Using LAK in VASP 6.6.1, we look for the biaxial strain in the (0001) plane at which the strain normal to the plane of ScInN2 (R-3m) comes to −0.5 %, with a tolerance of 0.1 %. For this question, the available settings are -2, -1, +1 and +2 %, and we cannot compute any values in between.

We start at −2 % and obtain 1.1 %. So far the result is too high. We know that a crystal that is stretched in a plane usually gets thinner across it. This points to −1 %, which yields 0.5 %.

Drawing a straight line through the last two results, we place the target at about +0.7 %. At +1 %, the nearest setting we can use, the result is −0.5 %. This meets the target of −0.5 % within the tolerance, and the search finishes after three runs.